## Biaxial strain in the (0001) plane as a handle on the strain normal to the plane of Bi2S3 (R-3m)

I looked for the biaxial strain in the (0001) plane that brings the strain normal to the plane of Bi2S3 (R-3m) to 1.58 %, within 0.20 %, using r2SCAN+D3(BJ) in VASP. For reference, the setup only allows runs at -1.5, -0.75, +0.75 and +1.5 %.

I started at +1.5 % and got -1.54 %. The current value is too low, and a crystal that is stretched in a plane usually gets thinner across it. That makes -0.75 % the sensible next step. It gave 0.80 %. Drawing a straight line through the last two results puts the target at roughly -1.50 %. The closest available setting, -1.5 %, gives 1.56 %. Good enough, as it's inside the tolerance, and the search ends there.

All of the runs mentioned so far are collected here, oldest first:

| strain (%) | normal strain (%) |
|---|---|
| 1.5 | -1.54 |
| -0.75 | 0.80 |
| -1.5 | 1.56 |